For LaTe (rock salt), the biaxial strain in the (110) plane giving an in-plane stress of 0.71 GPa within 0.10 GPa is searched for, using PBEsol as implemented in VASP 6.6.1. The settings considered here are restricted to -1.5, -0.75, +0.75 and +1.5 %.

A first calculation at -0.75 % gives -0.74 GPa.

It is known that more stretching needs more tensile stress. With the current value too low, the calculation was therefore repeated at +1.5 %, which yielded 1.35 GPa.

From a straight line through the two most recent results, the target is expected at about +0.81 %. The run is made at +0.75 %, the nearest available setting, and gives 0.69 GPa.

This lies within the tolerance, and the search was concluded after three runs.